Using PET-MAD-S 1.6 in UPET 0.3.1, we go through 15 crystals of space group I4/mmm one at a time, looking for a density of 8.357 g/cm³ within 0.600 g/cm³. The mean atomic mass is already known for every candidate, as listed below.

```
candidate    mean atomic mass (u)
LuMn4Al8                       47
VIr3                          157
LaRu2Ge2                       97
In3Au8Pd4Bi                   160
Ta3Nb2                        146
Au3Pt                         196
Ti2AlCu                        47
Ba3PdO4                        73
Cu2Sn                          82
NaLi2Si                        16
Ge2SnS3                        60
Zn3AgPt4                      136
TlCu2Se2                       98
Hf2Ta3C5                       96
BaZn2P2                        66
```

The choice is guided by earlier results for crystals of space group I4/mmm, in which those with a higher mean atomic mass mostly have a higher density. We begin with BaZn2P2, which gives 5.159 g/cm³. The value is too low. Going to a higher mean atomic mass, the next candidate is LaRu2Ge2 at 97 u, giving 8.541 g/cm³. This is the crystal we were looking for, found after two runs.